Among 12 crystals that contain barium, find one with an elastic constant C44 of 33.97 GPa to within 3.00 GPa. Each candidate needs its own MACE-MPA-0 calculation in MACE 0.3.16.

We start from known values. Earlier calculations give the mean nearest-neighbour distance listed here for each candidate.

| candidate | structure | mean nearest-neighbour distance (Å) |
|---|---|---|
| Ba3GeSe4 | Pm-3m | 3.25 |
| Ba3CaAs2O | P4/mmm | 2.77 |
| Ba2Li2Mg2O5 | P-3m1 | 2.28 |
| PaBa2YO6 | Fm-3m | 2.38 |
| BaCuRuAs2 | I-4m2 | 2.65 |
| Ba2RuPbO6 | P4/mmm | 2.23 |
| BaCaHf2O6 | Fm-3m | 2.25 |
| BaAu4Sb2 | R-3m | 2.86 |
| Ba2SrNb3O9 | P-3m1 | 2.23 |
| Ba2TiSiO6 | Fm-3m | 2.07 |
| BaCaTa2O6 | P4/mmm | 2.19 |
| BaY2FeO6 | R-3 | 2.13 |

Among crystals that contain barium, a larger mean nearest-neighbour distance mostly goes with a lower elastic constant C44. We use this to choose the next candidate.

Start with Ba3CaAs2O. The calculated elastic constant C44 is 4.26 GPa. That is too low. So we pick a crystal with a smaller mean nearest-neighbour distance: BaCuRuAs2, whose mean nearest-neighbour distance is 2.65 Å. It gives 35.63 GPa. So this crystal is the one sought. We stop here.